## Screening of films with (11-20) faces for a target surface energy

Which of 11 films with (11-20) faces has a surface energy of 2.755 J/m², to within 0.100 J/m², is determined by calculating one candidate after another with PBEsol in the unnamed plane-wave code. Values of mean nearest-neighbour distance from earlier calculations are given below for all candidates.

| candidate | crystal structure | film | mean nearest-neighbour distance (Å) |
|---|---|---|---|
| SrZnCdAs2(11-20) | P3m1 | 8.6 Å | 2.6441 |
| Mg3N2(11-20) | R-3c | 5.4 Å | 2.0219 |
| MoP(11-20) | WC type | 9.6 Å | 2.4041 |
| HfNb2(11-20) | P-3m1 | 7.1 Å | 2.7938 |
| V2C(11-20) | CdI2 type | 4.3 Å | 1.9482 |
| Ga2InB2Sb5(11-20) | R3m | 8.2 Å | 2.4211 |
| Na3I2Br(11-20) | P-6m2 | 8.6 Å | 2.9662 |
| Al6Cu3Ir(11-20) | P3m1 | 4.1 Å | 2.4643 |
| HgCdTe2(11-20) | P3m1 | 4.6 Å | 2.7275 |
| Ta2C(11-20) | R-3m | 6.2 Å | 2.1026 |
| ZnMoN2(11-20) | P6_3/mmc | 5.8 Å | 1.9150 |

Among films with (11-20) faces, earlier results indicate that the surface energy is mostly lower where the mean nearest-neighbour distance is larger. This trend was used in selecting candidates. A first calculation is performed for SrZnCdAs2(11-20) and yields a surface energy of 0.626 J/m². This result is too low, so a crystal with a smaller mean nearest-neighbour distance is taken next: Mg3N2(11-20), with a mean nearest-neighbour distance of 2.0219 Å. It gives 1.586 J/m². As the value falls short of the target, a candidate with a smaller mean nearest-neighbour distance is chosen, namely ZnMoN2(11-20) (1.9150 Å), which yields 2.696 J/m². As this value lies within the tolerance of the target, the search among the crystals was concluded with this candidate.